Screening crystals of space group P4/mmm that contain oxygen for a target density

Calculations with SevenNet-0+D3(BJ) in SevenNet are used to identify which of 11 crystals of space group P4/mmm that contain oxygen has a density of 6.88 g/cm³, within 0.08 g/cm³. The candidates are treated one at a time. The following table gives the mean atomic mass of every candidate, which is known in advance.

```json
[
  {"candidate": "Ba2ZrHfO6", "mean atomic mass (u)": 64},
  {"candidate": "KLaZr2O6", "mean atomic mass (u)": 46},
  {"candidate": "Sr2HfSnO6", "mean atomic mass (u)": 57},
  {"candidate": "CaSc2ZrO6", "mean atomic mass (u)": 32},
  {"candidate": "BaSc2ZrO6", "mean atomic mass (u)": 41},
  {"candidate": "Sr2ZrTiO6", "mean atomic mass (u)": 41},
  {"candidate": "CaHf2PbO6", "mean atomic mass (u)": 70},
  {"candidate": "Ba3Zr2HfO9", "mean atomic mass (u)": 61},
  {"candidate": "Sr2ScTaO6", "mean atomic mass (u)": 50},
  {"candidate": "CaSn2PbO6", "mean atomic mass (u)": 58},
  {"candidate": "TiAl2PbO6", "mean atomic mass (u)": 41}
]
```

Earlier results for crystals of space group P4/mmm that contain oxygen show that those with a higher mean atomic mass mostly have a higher density. This guides the choice of candidates.

1. For CaSn2PbO6, the first candidate, the calculated density is 7.15 g/cm³.
2. As the value exceeds the target, the next candidate is chosen with a lower mean atomic mass. This is Sr2HfSnO6 (57 u), which yields 6.83 g/cm³.

This crystal is the one looked for, and no further candidates need to be examined.